### The density of Nb2W2Mo (I4/mmm) as a function of biaxial strain in the (001) plane

The aim here is to find the biaxial strain in the (001) plane at which the density of Nb2W2Mo (I4/mmm) reaches 12.59 g/cm³, within 0.03 g/cm³. The calculations use PET-OMat-S in UPET. Calculations were possible only at 0, +1.5, +3 and +4.5 %.

We start at +4.5 %, which gives 12.13 g/cm³. The value so far is too low. Since stretching a crystal usually lowers its density, the next setting should lie on the side that corrects this, so we try +3 %, which gives 12.35 g/cm³. A straight line through the last two runs reaches the target at about +1.4 %. The nearest available setting is +1.5 %, which gives 12.58 g/cm³. That is close enough to the target of 12.59 g/cm³, and the search stops after three runs.